At which strain along [1-100] under uniaxial stress does the minimum direct gap of Li2TaNbO6 (R3) come to 5.438 eV within 0.010 eV? This was determined from a series of HSE06@PBE calculations performed with GPAW. Structural relaxation had been carried out with PBEsol before the present calculations. Runs are available at 0, +1.5, +3 and +4.5 % and at no other settings.

We began at +3 %, which yields 5.371 eV. Since the first value is below the target and its dependence on the setting is not yet known, a second run at 0 % was made. The result is 5.507 eV.

From the last two runs, a linear estimate puts the target at approximately +1.5 %. At +1.5 %, the closest available setting, the value is 5.437 eV. As this falls within the tolerance, the search stops, having taken three runs in total.

A full record of the runs, in the order in which they were made, is given below.

| strain (%) | minimum direct gap (eV) |
|---|---|
| 3 | 5.371 |
| 0 | 5.507 |
| 1.5 | 5.437 |